# On the dependence of the mean nearest-neighbour distance of AlGa4Sb3As2 (Cm) on share of As replaced by P

The question taken up next concerns AlGa4Sb3As2 (Cm): which share of As replaced by P gives it a mean nearest-neighbour distance of 2.4710 Å, to within 0.0030 Å? It is settled by calculations with PET-MAD-S 1.6+D3(BJ) in UPET 0.3.1. Calculations are available at 0, 25, 50, 75 and 100 % and at no other settings.

The search opens with a run at 0 %, which gives 2.5269 Å. Too high a value from the first run, made at the end of the available range, leaves only one direction open. The next run therefore uses 50 % and gives 2.4887 Å. A straight line through the last two runs reaches the target at about 73 %. The nearest available setting is 75 %, which gives 2.4811 Å. The last step went in the right direction but not far enough, so the next run goes further, to 100 %. It gives 2.4709 Å. That is close enough to the target of 2.4710 Å, so no further run is needed. If the runs are interpolated, the setting for exactly 2.4710 Å comes out at about 99.8 %.